## The density of states near the Fermi level of Pr2CuO4 (I4/mmm) and the pressure that delivers it

The aim here is to find the pressure at which Pr2CuO4 (I4/mmm) has a density of states near the Fermi level of 1.707 states/eV per atom, give or take 0.006 states/eV per atom, using calculations with PBE in VASP. Only certain settings are open to the calculations here, namely 0, 2.5, 5, 7.5 and 10 GPa.

We begin at 0 GPa, which yields 1.739 states/eV per atom.

The search began at an extreme setting, and the result came out too high. That leaves settings on one side only. Trying 2.5 GPa next gives 1.708 states/eV per atom.

That is within the tolerance, so the search stops here.